MgAl2O4 (spinel): setting the bulk modulus by share of Al replaced by Ga

Goal: find the share of Al replaced by Ga at which MgAl2O4 (spinel) has a bulk modulus of 184.39 GPa within 0.80 GPa, using PBEsol calculations in VASP. Runs are possible only at 0, 25, 50, 75 and 100 %.

Starting at 100 % yields 176.38 GPa. With the first run at a limit of the range and its value too low, the remaining choices all lie on one side. The run at 50 % yields 184.50 GPa. This falls within the tolerance, so the search for 184.39 GPa ends with two runs.